### Search over strain along [100] under uniaxial stress for a target uniaxial stress of MgV2O6 (C2/m)

The target was a uniaxial stress of 0.646 GPa, within 0.070 GPa, for MgV2O6 (C2/m), to be reached by choosing the strain along [100] under uniaxial stress. The calculations were done with PET-MAD-S 1.6 in UPET 0.3.1. The calculations could be set up only at the following settings: -1.6, -0.8, +0.8 and +1.6 %.

At -0.8 %, the first result was -0.499 GPa.

The last value was too low. The next setting, +0.8 %, was taken from the side indicated by the fact that more stretching needs more tensile stress, and the run gave 0.414 GPa.

Still short of the target, the search went further in the same direction, to +1.6 %. The value there was 0.623 GPa.

That value was close enough to 0.646 GPa, and the search stopped there, having taken three runs.